# Selecting a crystal by change in volume per atom from barium-doped crystals

Among 12 barium-doped crystals, which one reaches a change in volume per atom of 2.3 % within 0.1 %? r2SCAN calculations in the unnamed code test one candidate at a time.

The distance to the site's neighbours of each candidate is known from earlier calculations and is listed below.

```
candidate  crystal structure                      defect  mean distance to neighbours (Å)
SrSiO3      cubic perovskite  Ba-doped, cell of 40 atoms                            2.643
ThCN                    C2/m  Ba-doped, cell of 24 atoms                            2.707
Y2O3                    Ia-3  Ba-doped, cell of 40 atoms                            2.580
ThOs2B2                 Fddd  Ba-doped, cell of 30 atoms                            3.081
LaYO3                  P-3m1  Ba-doped, cell of 30 atoms                            2.765
ThAu                    Cmcm  Ba-doped, cell of 24 atoms                            3.332
YP                 rock salt  Ba-doped, cell of 32 atoms                            3.006
La2Mg17                 R-3m  Ba-doped, cell of 38 atoms                            3.851
Sr4Te3S                Pm-3m  Ba-doped, cell of 32 atoms                            3.363
YTaO4                   C2/c  Ba-doped, cell of 24 atoms                            2.605
LaBC                    I4mm  Ba-doped, cell of 24 atoms                            3.070
SrHfP2                  R-3m  Ba-doped, cell of 28 atoms                            3.084
```

The search is guided by a trend seen in earlier results for barium-doped crystals: where the distance to the site's neighbours is larger, the change in volume per atom is mostly smaller.

The search starts with Ba-doped ThOs2B2, which gives 1.0 %. This is too low, so the next candidate has a smaller distance to the site's neighbours: Ba-doped LaYO3, at 2.765 Å. It gives 2.8 %. To lower the result, a crystal with a larger distance to the site's neighbours is taken: Ba-doped YP (3.006 Å). Its result is 2.8 %. Since the value lies above the target, Ba-doped LaBC is chosen next for its larger distance to the site's neighbours of 3.070 Å. It yields 2.3 %. Its result meets the target of 2.3 % within the tolerance, and the search among the crystals ends.